We want the pressure at which the lattice parameter b of SnSiO4 (P2_1/c) reaches 4.520 Å, within 0.002 Å, and we find it with PBEsol calculations in VASP. Here the calculations cover 0, 2.5, 5 and 7.5 GPa and no other settings.

Running first at 0 GPa, we get 4.550 Å.

Right now we are too high. Here the physics helps: pressure usually shortens the lattice parameters. That points us to 5 GPa, which gives 4.521 Å.

Close enough: the result sits within the tolerance, so the search ends here.